For 10 crystals that contain cobalt, the formation energy is calculated with PBE in Quantum ESPRESSO, candidate by candidate, until one reaches 0.089 eV/atom within 0.020 eV/atom.

The mean atomic mass of each candidate is already known and is listed below.

| candidate | structure | mean atomic mass (u) |
|---|---|---|
| CoNiSeS | P3m1 | 57.2 |
| Co2Ni2Si3Ge | Pm | 49.0 |
| Co2AgIr | P3m1 | 104.5 |
| AlCo | Pmm2 | 43.0 |
| CoRuWMo | Pmmm | 109.9 |
| Co3RuSi8 | Pm-3m | 41.9 |
| CoNiPd2 | Pmm2 | 82.6 |
| Fe2CoNi | R3m | 57.3 |
| MnFeCo9Pt | P3m1 | 69.7 |
| CaAl8InCo2 | Cmmm | 40.7 |

In crystals that contain cobalt, the formation energy is mostly higher when the mean atomic mass is higher, as earlier results show. The search uses this trend to pick candidates.

The first candidate is MnFeCo9Pt, with a formation energy of 0.031 eV/atom.

Since the value is below the target, a crystal with a higher mean atomic mass is chosen next. This is CoNiPd2, at 82.6 u, and it gives 0.035 eV/atom.

The result is too low, so the next candidate has a higher mean atomic mass: Co2AgIr, with 104.5 u. It gives 0.212 eV/atom.

The search ends without a match. Based on the results so far and the rule that guided the search, the wanted crystal should have a mean atomic mass between 82.6 u and 104.5 u, but none of the untried candidates falls in this range. The closest result came from CoNiPd2, with 0.035 eV/atom.